**Identifying a crystal with the target elastic constant C11 among elemental crystals**

Which of 9 elemental crystals has an elastic constant C11 of 445 GPa within 40 GPa? The elastic constant C11 is calculated with WC in SIESTA, one candidate at a time. The mean nearest-neighbour distance of each candidate, known from earlier calculations, is listed below.

```
candidate  structure  mean nearest-neighbour distance (Å)
Li               bcc                                2.967
Co               fcc                                2.456
C            diamond                                1.551
Mg            I4/mmm                                3.086
Se            P3_221                                2.505
C           P6_3/mmc                                1.548
Sn           diamond                                2.845
As             Pm-3m                                2.730
Fe               bcc                                2.428
```

The choice uses the trend found earlier for elemental crystals: a larger mean nearest-neighbour distance mostly comes with a lower elastic constant C11.

1. First, Sn is calculated, giving 63 GPa.
2. This is too low, so a crystal with a smaller mean nearest-neighbour distance follows: Fe (2.428 Å), which gives 305 GPa.
3. The value falls short of the target, so C (diamond), with a smaller mean nearest-neighbour distance of 1.551 Å, comes next and gives 1037 GPa.

After three runs, the search (target: 445 GPa) ended without a match. The results and the guiding rule point to a mean nearest-neighbour distance between 1.551 Å and 2.428 Å, yet no remaining candidate lies in that interval. The closest result was 305 GPa, for Fe.